SiCN2 (Pmn2_1): the biaxial strain in the (001) plane that gives a chosen minimum direct gap

This search looks for the biaxial strain in the (001) plane that gives SiCN2 (Pmn2_1) a minimum direct gap of 2.229 eV, within 0.030 eV. All runs use optB88-vdW in CP2K. The choice is limited to 0, +1, +2 and +3 %. Runs at other settings are not possible.

Run 1, at 0 %: 2.418 eV. Run one was at an extreme setting. The value was above the target. Only one direction is left to search. +1 % was tried next. Result: 2.225 eV. This lies within the tolerance. The search ends.